Change in volume per atom among tin-doped crystals that contain nitrogen

Among 15 tin-doped crystals that contain nitrogen, one is sought whose change in volume per atom equals 3.1 %, to within 0.1 %. Candidates are calculated one after another with MACE-MPA-0+D3(BJ), using MACE.

The distances to the site's neighbours of the candidates are known from previous calculations and are given below.

| candidate | crystal structure | defect | mean distance to neighbours (Å) |
|---|---|---|---|
| MgSiN2 | Pna2_1 | Sn-doped, cell of 32 atoms | 2.03 |
| ScAlGa2N4 | P-42m | Sn-doped, cell of 32 atoms | 2.09 |
| ScAl2InN4 | I-4 | Sn-doped, −1% biaxial strain in the (001) plane, cell of 32 atoms | 2.11 |
| Y3InN4 | R-3m | Sn-doped, cell of 32 atoms | 2.33 |
| YSc3Al2N6 | C2 | Sn-doped, cell of 36 atoms | 2.24 |
| AlBPN | P3m1 | Sn-doped, cell of 36 atoms | 2.12 |
| YSc4N5 | C2/m | Sn-doped, cell of 30 atoms | 2.27 |
| GaAlN2 | P3m1 | Sn-doped, cell of 32 atoms | 2.06 |
| AlGa3In2N6 | Cm | Sn-doped, cell of 24 atoms | 2.08 |
| GaInN2 | R3m | Sn-doped, cell of 28 atoms | 2.12 |
| Al2GaInN4 | I-4 | Sn-doped, cell of 32 atoms | 2.08 |
| Sc3AlN4 | R-3m | Sn-doped, cell of 32 atoms | 2.19 |
| Al6As3P2N | P31m | Sn-doped, cell of 36 atoms | 2.21 |
| Al4Ga2P3N3 | P3m1 | Sn-doped, cell of 48 atoms | 2.44 |
| InAlN2 | P3m1 | Sn-doped, cell of 36 atoms | 2.07 |

Earlier results for tin-doped crystals that contain nitrogen show that those with a larger distance to the site's neighbours mostly have a smaller change in volume per atom, and this tendency guides the choice of candidates. The first candidate is Sn-doped YSc4N5, and its change in volume per atom comes out at 0.0 %. This result is too low, so a crystal with a smaller distance to the site's neighbours is taken next: Sn-doped MgSiN2, whose distance to the site's neighbours is 2.03 Å. It gives 3.9 %. This result is too high, so a crystal with a larger distance to the site's neighbours is taken next: Sn-doped ScAl2InN4, whose distance to the site's neighbours is 2.11 Å. It gives 0.0 %. According to a straight line through the two most recent results, the target corresponds to a distance to the site's neighbours of about 2.05 Å. The candidate closest to this value is Sn-doped GaAlN2, with 2.06 Å, and it produces 3.1 %. This crystal is therefore the one sought, and the search concludes.